To find the pressure that gives LaLuAl2O6 (I-42m) a lattice parameter a of 5.24 Å within 0.01 Å, I ran PBE calculations in VASP. The setup allows runs at 0, 3, 6 and 12 GPa and at no other settings.

I started at 3 GPa, which gives 5.26 Å. The value so far is too high. Since pressure usually shortens the lattice parameters, the next run was 12 GPa, which gave 5.18 Å. The linear estimate from the last two runs is about 5.2 GPa. The closest setting available is 6 GPa, giving 5.23 Å. The result is within the tolerance. The search is finished after three runs.